## Target formation energy in crystals with the wurtzite structure that contain nitrogen: candidate search

Among 8 crystals with the wurtzite structure that contain nitrogen, one with a formation energy of −0.2393 eV/atom ± 0.0400 eV/atom is sought. Each candidate is calculated in turn, using MACE-MPA-0 in MACE.

For each candidate, the mean nearest-neighbour distance is already available from earlier calculations. Values are listed below.

```
candidate  mean nearest-neighbour distance (Å)
BN                                       1.560
WN                                       2.095
MoN                                      2.011
NbN                                      1.969
PaN                                      2.222
GaN                                      1.962
AlN                                      1.905
InN                                      2.188
```

Guide for the choice: in earlier results on crystals with the wurtzite structure that contain nitrogen, those with a larger mean nearest-neighbour distance mostly had a higher formation energy.

The search begins with InN, which gives 0.0292 eV/atom. A candidate with a smaller mean nearest-neighbour distance should bring the value down. The next one is MoN, whose mean nearest-neighbour distance is 2.011 Å, and it gives −0.2145 eV/atom. This crystal is the one sought. Search complete.